Among 11 crystals of space group Cc, find one with a minimum direct gap of 0.99 eV (tolerance 0.10 eV). Calculations: LDA in SIESTA 5.4.2, one candidate per run.

Here are the candidates with their mean nearest-neighbour distance, taken from earlier calculations:

```
candidate  mean nearest-neighbour distance (Å)
TiSiN2O                                   1.70
AlAgSeS                                   2.34
AlGa2N3                                   1.89
AlB2N3                                    1.51
AsNO                                      1.77
MgZn3O4                                   1.94
AlIn2N3                                   1.97
InAgSeS                                   2.49
ScAgSeS                                   2.45
GaAgSeS                                   2.36
PNO                                       1.58
```

For crystals of space group Cc, previous calculations show mean nearest-neighbour distance and minimum direct gap mostly moving in opposite directions: a larger mean nearest-neighbour distance, a smaller minimum direct gap. The choice follows from that. First up: TiSiN2O, giving 2.52 eV. Since the value is too high, the next candidate is MgZn3O4, whose mean nearest-neighbour distance is larger (1.94 Å). Result: 1.53 eV. By a linear estimate the target needs a mean nearest-neighbour distance of about 2.07 Å. I ran AlIn2N3 (1.97 Å), the nearest remaining, and got 0.97 eV. That is the one, so no further candidates need to be checked.